Calculations with LDA in GPAW 26.7.0 were used to determine at which pressure the lattice parameter a of Al2PN (P3m1) came to 3.391 Å, within 0.006 Å. Runs could be performed only at 0, 5, 10 and 15 GPa.

The first value obtained, at 0 GPa, was 3.435 Å.

At this stage the result was too high. It is known that pressure usually shortens the lattice parameters, so the search moved to 5 GPa. There the value was 3.388 Å.

That value was close enough to 3.391 Å, and no further runs were made. In total the search took two runs.

Interpolating between the runs, exactly 3.391 Å would have been reached at about 4.68 GPa.